For Si4Ge (R-3m), the biaxial strain in the (0001) plane is sought at which the minimum direct gap equals 1.233 eV to within 0.010 eV. The calculations use PBE in VASP. Only the settings -1.5, -1, -0.5 and 0 % are available for runs.

The first run, at −1.5 %, gives 1.390 eV.

Since the first run was made at an extreme setting and returned a value that was too high, the search can continue in one direction only. The next run used −1 % and gave 1.330 eV.

Drawing a straight line through the last two results places the target at about −0.19 %. The run is made at 0 %, the nearest setting, and gives 1.201 eV.

The runs at −1 % and 0 % lie on either side of the target. The next run, at −0.5 %, gives 1.262 eV.

No setting meets the tolerance. The target of 1.233 eV lies between the results for −0.5 % and 0 %, which are neighbouring settings, but neither result is close enough. The closer of the two is −0.5 %, with 1.262 eV. A straight line between the two results reaches the target at about −0.26 %.